Here we search among 12 crystals that contain zinc for a crystal with a formation energy of -0.4826 eV/atom, give or take 0.0400 eV/atom. Each candidate is calculated separately with SevenNet-l3i5 in SevenNet 0.13.0.

We can draw on earlier calculations here, since they give the mean nearest-neighbour distance of every candidate. The table that follows summarizes them.

```
candidate           mean nearest-neighbour distance (Å)
Zn4Te2SeS (P4/mmm)                                 2.67
ZnBe2Br6 (C222)                                    2.24
Mg2ZnAu3 (P-3m1)                                   2.81
ZnAl4CdO8 (F-43m)                                  1.96
Zn3CdSe4 (Amm2)                                    2.50
ZnAlAuO4 (R3m)                                     1.97
Zn3Sn2O5 (Imm2)                                    2.05
Zn2CuO3 (Imm2)                                     1.98
Zn7HgSe8 (Pm)                                      2.50
MgZn2SeS2 (P3m1)                                   2.39
Na2ZnS2 (P2_1/c)                                   2.52
Zn2AuPtGe2 (R-3m)                                  2.61
```

Earlier results for crystals that contain zinc show that those with a larger mean nearest-neighbour distance mostly have a higher formation energy as well, and we can use this to guide our choice.

We begin with ZnAl4CdO8, whose formation energy comes out as -2.5200 eV/atom.

That falls short of the target, so we move to a larger mean nearest-neighbour distance and calculate Mg2ZnAu3 (2.81 Å). The result is -0.4942 eV/atom.

So this is the crystal we were looking for, with a result close enough to -0.4826 eV/atom. The search took two runs.